Finding a crystal with a set band gap among crystals that contain zinc

We searched 13 crystals that contain zinc for a band gap of 2.700 eV within 0.100 eV, running PBE in SIESTA on one candidate at a time. The structures had been relaxed beforehand with PBEsol. The known mean atomic mass of all candidates is given below.

| candidate | structure | mean atomic mass (u) |
|---|---|---|
| ZnAlGaO4 | R3m | 32.3 |
| MgZnCd2O4 | P3m1 | 47.3 |
| ZnSiO3 | Imm2 | 28.3 |
| ZnCdSi2O6 | R3 | 33.0 |
| HfZn2Ge | P4/mmm | 95.5 |
| ZnSnO3 | C2/m | 46.4 |
| Zn3BeO4 | P3m1 | 33.6 |
| ZnAl4Ni | I422 | 38.7 |
| ZnCdTe2 | Pmc2_1 | 108.2 |
| ZnCd2N2 | I4/mmm | 63.6 |
| Zn5TeSe3S | Imm2 | 72.3 |
| ZnAl4SnO8 | C2/m | 30.0 |
| ZnCu2SnO4 | P-3m1 | 46.9 |

The choice was guided by earlier results for crystals that contain zinc: a higher mean atomic mass mostly went with a smaller band gap. The first candidate was ZnAlGaO4, with a band gap of 2.072 eV. The value fell short of the target, so we moved to a lower mean atomic mass and took ZnSiO3 (28.3 u), which gave 2.693 eV. It met the target of 2.700 eV, so no further crystals were examined.